TaO2 (P4_2/mnm): the pressure for a given volume per atom

This search looks for the pressure that gives TaO2 (P4_2/mnm) a volume per atom of 11.332 Å³ ± 0.020 Å³. The runs are made with PBEsol in VASP. Runs are possible only at 0, 3, 6 and 9 GPa.

The first run is at 0 GPa and gives 11.678 Å³. So far the value is too high. It is known that pressure lowers the volume per atom. This points to 3 GPa as the next setting. The result is 11.554 Å³. By a straight line through the last two results, the target lies at about 8.4 GPa. The nearest setting available is 9 GPa. There the result is 11.326 Å³. This lies within the tolerance. The search ends after three runs.